Among 13 crystals of space group I4_1/amd, one with a refractive index of 2.47 is sought. The tolerance is 0.03. Calculations use r2SCAN in the unnamed plane-wave code and cover one candidate per run.

Earlier calculations give the band gap for every candidate. The table lists them.

| candidate | band gap (eV) |
|---|---|
| ZrO2 | 4.5 |
| ZrGeO4 | 5.1 |
| TiO2 | 2.5 |
| BaCu2O2 | 1.6 |
| HfO2 | 5.0 |
| HfSiO4 | 6.0 |
| HfSiSe4 | 1.1 |
| AuCl | 2.2 |
| NbBO4 | 3.1 |
| SrCu2O2 | 2.1 |
| ThO2 | 3.5 |
| HfSiS4 | 2.0 |
| TaBO4 | 4.0 |

Among crystals of space group I4_1/amd, a larger band gap mostly goes with a lower refractive index. Earlier results show this. The search uses it as a guide.

The search starts with HfSiO4. The calculated refractive index is 1.93.

The last result is too low. A crystal with a smaller band gap is next. This is TaBO4, with a band gap of 4.0 eV. It gives 2.19.

Since the value is too low, TiO2 follows. Its band gap of 2.5 eV is smaller. The calculation gives 2.45.

Its value meets the target of 2.47 within the tolerance. The search stops with this crystal.